### Picking a crystal from crystals of two elements by its longitudinal speed of sound

Which of 9 crystals of two elements has a longitudinal speed of sound of 5.51 km/s, within 0.20 km/s? We calculate the longitudinal speed of sound one candidate at a time with PET-MAD-S 1.6 in UPET 0.3.1.

Below, each candidate appears with its mean atomic mass, which is already known.

\begin{tabular}{lrr}
\hline
candidate & structure & mean atomic mass (u) \\
\hline
CaLi & CsCl type & 24 \\
Si9Ge & Cm & 33 \\
ZnO & wurtzite & 41 \\
Si5Ge & P3m1 & 36 \\
Ge3C & P3m1 & 57 \\
MgAu & CsCl type & 111 \\
FeS2 & Pnnm & 40 \\
SnPb3 & P-4m2 & 185 \\
CoSi2 & fluorite & 38 \\
\hline
\end{tabular}

Among crystals of two elements, a higher mean atomic mass has mostly gone with a lower longitudinal speed of sound in earlier results, and this guides which candidate we try.

Candidate one: Si5Ge. Result: 7.37 km/s. That result is too high, so a crystal with a higher mean atomic mass comes next: MgAu, whose mean atomic mass is 111 u. It gives 3.32 km/s. Drawing a straight line through the two latest results gives a mean atomic mass of about 70 u. We take Ge3C, at 57 u the closest of those left, and get 5.57 km/s. After three runs, Ge3C turns out to meet the target, with a value of 5.57 km/s.